**Which pressure gives the wanted band gap for HfTi2O6 (C222)**

The band gap of HfTi2O6 (C222) should come to 6.201 eV, within 0.020 eV. The question is which pressure achieves this. Runs with PBEsol0 in VASP are used to find out. The crystal structures were relaxed beforehand with PBE. Settings are fixed in advance. They are 0, 1, 2 and 4 GPa, and runs are possible at these only.

The first run is at 4 GPa. It gives 6.261 eV. No setting lies past the one used first. That first value was too high. The search can therefore move in one direction only. It moves to 1 GPa, which gives 6.105 eV. The last two runs define a straight line. It meets the target near 2.8 GPa. The run is made at 2 GPa, the nearest setting, and gives 6.161 eV. Settings 2 GPa and 4 GPa are adjacent. One result lies above 6.201 eV and the other below. Neither falls within the tolerance. The search stops here. The nearest result is 6.161 eV, from 2 GPa. A straight-line estimate for the target is about 2.8 GPa.